### Target maximum zone-centre phonon frequency without LO shift within crystals of space group R3m: candidate search

Which of 12 crystals of space group R3m has a maximum zone-centre phonon frequency without LO shift of 645.2 cm⁻¹, within 20.0 cm⁻¹? Candidates are calculated one after another with SevenNet-l3i5 in SevenNet. The mean atomic mass, already known for each candidate, is listed below.

\begin{tabular}{lr}
\hline
candidate & mean atomic mass (u) \\
\hline
Al5As2P3 & 37.8 \\
V2CoNiSi8 & 37.0 \\
HfTi3TaN5 & 57.3 \\
ZnAl2Ga2Pt & 75.6 \\
Ga2In3AsP4 & 68.3 \\
Si3Ge & 39.2 \\
Mg2Zn3TeSe4 & 68.8 \\
YSbTeSe & 104.3 \\
Ge4SeS7 & 49.5 \\
InAg3Au & 127.1 \\
NbSi7C8 & 24.1 \\
TiMoC & 51.9 \\
\hline
\end{tabular}

Among crystals of space group R3m, a higher mean atomic mass has mostly been found together with a lower maximum zone-centre phonon frequency without LO shift in earlier calculations, and the search is guided accordingly. For YSbTeSe, the first candidate, the maximum zone-centre phonon frequency without LO shift comes out as 163.5 cm⁻¹. This is too low, so a crystal with a lower mean atomic mass is taken next: Al5As2P3, with 37.8 u. It gives 425.4 cm⁻¹. The result is too low. NbSi7C8, whose mean atomic mass is lower at 24.1 u, follows and gives 861.5 cm⁻¹. The linear estimate based on the last two results is a mean atomic mass of 30.9 u. V2CoNiSi8, with 37.0 u, is the closest candidate left, and 476.9 cm⁻¹ is obtained. No crystal meeting the target of 645.2 cm⁻¹ was found. The results and the search rule place the required mean atomic mass in the interval from 24.1 u to 37.0 u, and this interval is not reached by any candidate not yet computed. The result closest to it was that of V2CoNiSi8, with 476.9 cm⁻¹.